### Matching a target ionisation energy among films with (100) faces

The question is which of the 13 films with (100) faces reaches an ionisation energy of 6.93 eV within 0.10 eV. Each candidate gets its own calculation with HSE06 in VASP. The geometries come from an earlier relaxation with PBE. Earlier calculations provide the band gap of every candidate. The table shows them.

```json
[
  {"candidate": "CsGaS2(100)", "crystal structure": "C2/c", "film": "10.7 Å", "band gap (eV)": 3.50},
  {"candidate": "NbCuO3(100)", "crystal structure": "C2/m", "film": "7.6 Å", "band gap (eV)": 2.70},
  {"candidate": "Cs5Sr2BiSb2(100)", "crystal structure": "I4mm", "film": "12.0 Å", "band gap (eV)": 0.47},
  {"candidate": "Al2O3(100)", "crystal structure": "C2/m", "film": "17.4 Å", "band gap (eV)": 5.94},
  {"candidate": "Al5AsP4(100)", "crystal structure": "I-4", "film": "8.8 Å", "band gap (eV)": 1.19},
  {"candidate": "Si3Ge2Sn(100)", "crystal structure": "Imm2", "film": "4.1 Å, H-capped", "band gap (eV)": 2.30},
  {"candidate": "Si3GeSn2(100)", "crystal structure": "Imm2", "film": "6.2 Å, H-capped", "band gap (eV)": 1.59},
  {"candidate": "CuSbS2(100)", "crystal structure": "Pnma", "film": "9.2 Å", "band gap (eV)": 1.03},
  {"candidate": "Cs2CdCl4(100)", "crystal structure": "I4/mmm", "film": "5.4 Å", "band gap (eV)": 4.83},
  {"candidate": "Cu3I2Br(100)", "crystal structure": "Imm2", "film": "8.5 Å", "band gap (eV)": 2.95},
  {"candidate": "In3AsP2(100)", "crystal structure": "I-4m2", "film": "6.4 Å", "band gap (eV)": 1.22},
  {"candidate": "AlGa2SbAs2(100)", "crystal structure": "I-4m2", "film": "8.4 Å", "band gap (eV)": 1.49},
  {"candidate": "GeSnO4(100)", "crystal structure": "P-42_1m", "film": "7.0 Å", "band gap (eV)": 3.13}
]
```

Earlier results for films with (100) faces show that a larger band gap mostly goes with a higher ionisation energy. This guides the choice among the candidates.

Al2O3(100) goes first and gives 8.13 eV. This is above the target. A candidate with a smaller band gap is needed, and Cs2CdCl4(100) (4.83 eV) is chosen. It gives 6.98 eV. This crystal is the one sought. No further candidates need checking.